Which share of O replaced by N gives AgO (P4_2/mmc) the wanted lattice parameter c

I looked for the share of O replaced by N that gives AgO (P4_2/mmc) a lattice parameter c of 5.5483 Å, allowing 0.0009 Å either way. The calculations use r2SCAN in VASP. The available runs cover 0, 6.25, 12.5 and 25 % and nothing in between.

The first run, at 25 %, gives 5.5259 Å. My first run used a setting at one end of the available range, and the value came out too low. That left only the settings on one side. I ran 12.5 % next, and it gave 5.5346 Å. I go further in the same direction, to 6.25 %, and obtain 5.5461 Å. Since the last step fell short, I continue to 0 % and get 5.5483 Å. This result meets the target within the tolerance, and four runs were enough.

All runs described above are listed below in the order I made them.

| share replaced (%) | c (Å) |
|---|---|
| 25 | 5.5259 |
| 12.5 | 5.5346 |
| 6.25 | 5.5461 |
| 0 | 5.5483 |